The question here is at which pressure the shear modulus of ZrInCu2 (Heusler) reaches 52.66 GPa, within 0.60 GPa. We answer it with PET-OMAD-S calculations in UPET 0.3.1. Runs can be done at 0, 2, 4, 6 and 8 GPa, but not at any setting in between or beyond.

At 8 GPa, the first result is 58.78 GPa.

Starting at one end of the range gave a value above what we want. From here the search can only go one way, so we try 4 GPa. The result is 52.76 GPa.

This result is close enough, so no further runs are needed.